We need the biaxial strain in the (100) plane that brings the mean nearest-neighbour distance of RhRu2 (Cmcm) to 2.59 Å, within 0.01 Å. Runs are made with PET-OMAD-S in UPET. Runs are possible at -3, -2, -1 and 0 % only.

Run 1 at 0 % gives 2.63 Å. The last result was too high. The next step follows because stretching a crystal usually moves its atoms apart. It is -1 %, which gives 2.61 Å. A linear estimate puts the target near -2.0 %. The run at -2 %, the nearest available, gives 2.59 Å. The target was 2.59 Å. This result is within the tolerance, so the search stops.

The runs above are summarized in the table below, oldest first.

| strain (%) | mean nearest-neighbour distance (Å) |
|---|---|
| 0 | 2.63 |
| -1 | 2.61 |
| -2 | 2.59 |